# Finding the strain along [001] under uniaxial stress that gives BaF2 (fluorite) a target transverse strain

The target is a transverse strain of -0.72 % for BaF2 (fluorite), within 0.08 %. We calculate with WC in ABINIT to locate the strain along [001] under uniaxial stress that gives it. Runs are available at -2.4, -1.2, +1.2 and +2.4 % and at no other setting.

The first run, at +1.2 %, gives -0.38 %. The value so far is too high. Since a crystal that is stretched in one direction usually shrinks across it, the search moves to +2.4 %, which gives -0.75 %. The result lies within the tolerance, which ends the search after two runs.